The aim is to find the share of As replaced by P at which GaAs (zinc blende) has a volume per atom of 21.63 Å³, to within 0.10 Å³. The runs use PBE+D3(BJ) in GPAW 26.7.0. The choice is limited to 0, 25, 50, 75 and 100 %. Settings in between can't be run.

Run one is at 25 % and yields 22.50 Å³. The value is above the target. To see which way the setting acts, we try 50 % and get 21.86 Å³. The direction is right but the step was too short. Going further, to 75 %, gives 21.25 Å³. Between 50 % and 75 % there are no other settings, and the target of 21.63 Å³ lies between their results. Neither result is within the tolerance, so no setting fits. The best we have is 50 %, giving 21.86 Å³. A linear estimate places the target near 59 %.